The following runs, performed with mBJ in VASP, seek the biaxial strain in the (100) plane that brings the minimum direct gap of SrSnO3 (Imma) to 3.51 eV, with a tolerance of 0.04 eV. The crystal structures had been relaxed with HSE06 before these calculations were performed. Calculations are available only at the following settings: -2, -1, 0, +1 and +2 %.

Starting at +1 %, the value obtained is 3.30 eV. Being too low, this value calls for a second run, since the direction cannot be inferred from one point. At 0 % the result is 3.52 eV.

This lies within the tolerance around the target of 3.51 eV, and the search ends after two runs. If the runs are interpolated, a value of precisely 3.51 eV corresponds to a setting of approximately +0.05 %.